**Which biaxial strain in the (010) plane gives AlCo (Cm) the wanted in-plane stress**

The aim was to find the biaxial strain in the (010) plane at which the in-plane stress of AlCo (Cm) reached -3.477 GPa, within 0.600 GPa. Calculations with PBEsol in GPAW 26.7.0 were used. Runs were possible only at -2, -1, +1 and +2 %.

A first calculation at +1 % returned 3.015 GPa.

It is known that more stretching needs more tensile stress. Because the current value was too high, -2 % was chosen next. It gave -6.171 GPa.

From a straight line through the last two points, the target lay at about -1.1 %. A run at the nearest available setting, -1 %, returned -3.108 GPa.

As this lay within the tolerance, the search stopped here, having used three runs.